Identification of a crystal with a prescribed shear modulus among crystals of space group Cm that contain phosphorus

The task is to identify which of 11 crystals of space group Cm that contain phosphorus has a shear modulus of 33.0 GPa within 2.0 GPa. Candidates are calculated one after another with PET-OMat-S, using UPET.

For each candidate, the volume per atom has been obtained in earlier calculations. These values are collected in the table below.

\begin{tabular}{lr}
\hline
candidate & volume per atom (Å³) \\
\hline
Al4As3P & 22.8 \\
Ga5AsP3N & 19.3 \\
AlGa3In2P6 & 22.6 \\
In4AsP3 & 27.2 \\
Ga3In3As4P2 & 25.7 \\
Y2Sc3InP6 & 20.6 \\
Al6Sb3AsP2 & 25.8 \\
Al2In6PN7 & 15.7 \\
B2PN & 9.0 \\
Al3InB2P6 & 18.2 \\
Ta4Nb4P3C5 & 13.5 \\
\hline
\end{tabular}

Candidates were chosen with reference to earlier results for crystals of space group Cm that contain phosphorus, which show that a larger volume per atom mostly goes with a lower shear modulus.

The search is started with B2PN, which gives 145.0 GPa.

Since the value is too high, the search moves to a larger volume per atom. For In4AsP3, with 27.2 Å³, 29.4 GPa is obtained.

From a linear estimate, a volume per atom of about 26.6 Å³ is expected to give the target. The calculation is therefore performed for Al6Sb3AsP2 (25.8 Å³), the closest remaining candidate, giving 32.2 GPa.

As this value lies within the tolerance of the target, the search among the crystals was concluded with this candidate.